Which pressure brings the band gap of PbTiO3 (P4mm) to 1.568 eV, give or take 0.020 eV? The calculations below, done with PBE in VASP 6.6.1, settle it. As for the grid, it covers 0, 4, 8 and 16 GPa and nothing in between, since no other settings could be run.

I began at 0 GPa and got 1.923 eV. With the first run at the end of the range already too high, the search could only move one way. Running 8 GPa gave 1.658 eV. That moved the right way but not far enough, so the next run is at 16 GPa, further on. It gives 1.559 eV. Close enough: the result is within tolerance, and three runs were needed in total. Between the runs, an interpolation puts exactly 1.568 eV at roughly 15.27 GPa.

The full list of runs, kept in the order they were carried out, is below.

\begin{tabular}{lr}
\hline
pressure (GPa) & band gap (eV) \\
\hline
0 & 1.923 \\
8 & 1.658 \\
16 & 1.559 \\
\hline
\end{tabular}